### The volume per atom of crystals that contain hafnium: a targeted search

Aim of this experiment: find, among 8 crystals that contain hafnium, one with a volume per atom of 16.2 Å³ (tolerance 0.2 Å³). Method: LDA in VASP, one candidate after the other. Each candidate is listed below with its mean atomic mass, which is known in advance.

| candidate | mean atomic mass (u) |
|---|---|
| HfSnO4 (P2_1/m) | 60 |
| Hf2Nb3N5 (P-6m2) | 71 |
| HfRu (CsCl type) | 140 |
| HfTiSi2 (P2_1/m) | 71 |
| Hf4TiWSi2O16 (P-4m2) | 52 |
| ZrHf2SiO8 (Amm2) | 50 |
| Sr3ZrHf2O9 (P4/mmm) | 57 |
| Sc2ZrHfIn2Co4 (Amm2) | 82 |

Among crystals that contain hafnium, a higher mean atomic mass mostly goes with a larger volume per atom, as earlier results show. We use this to choose which candidate to calculate. For Sc2ZrHfIn2Co4, the first candidate, the volume per atom is 15.7 Å³. Since we are below the target, we move to a higher mean atomic mass. HfRu, at 140 u, gives 16.1 Å³. The search is complete: this is the crystal we were after, found after two runs.